## Search over pressure for a target density in GeSn2C (P-4m2)

For GeSn2C (P-4m2) we set out to find the pressure at which its density reaches 6.27 g/cm³, within 0.02 g/cm³, by calculation with PBE in GPAW 26.7.0. Only the settings 0, 2, 4 and 6 GPa were available for runs, and no values between them have been computed.

At 0 GPa, the first calculation returned 5.95 g/cm³.

Since pressure raises the density, and the value found so far was too low, the search shifted to 2 GPa, where the result was 6.11 g/cm³.

A straight line through the last two runs reaches the target at about 4.0 GPa. The nearest available setting is 4 GPa, and the run there gave 6.26 g/cm³.

The result matches the target of 6.27 g/cm³ within the tolerance, and with three runs made the search was finished.